**Determination of the thickness of a film with (111) faces that gives Li2Se (antifluorite) a prescribed ionisation energy**

The question considered here is at which thickness of a film with (111) faces the ionisation energy of Li2Se (antifluorite) reaches 4.546 eV, to within 0.008 eV. It is answered by calculations with PBEsol+D3 in SIESTA. The available settings are restricted to 6.9, 10.3, 13.7 and 17.2 Å, and no intermediate values can be computed.

A first calculation at 13.7 Å yields 4.392 eV. This is too low. Since a single run does not show in which direction to proceed, a second run is made at 6.9 Å. It gives 4.545 eV. This value lies within the tolerance, so no further runs are needed.